We want the biaxial strain in the (0001) plane at which AlIn4Sb3P2 (R3m) has a density of 5.060 g/cm³, within 0.008 g/cm³. The calculations for this are done with PBEsol in VASP 6.6.1. One practical point before we go on: calculations can be done only at 0, +0.75, +1.5 and +2.25 %.

Our first run is at 0 %. It gives 5.109 g/cm³. The value so far is too high. Since stretching a crystal usually lowers its density, the next run uses +0.75 %, and it gives 5.057 g/cm³. This falls within the tolerance, so the search is finished. An interpolation between the runs puts the exact value of 5.060 g/cm³ at about +0.707 %.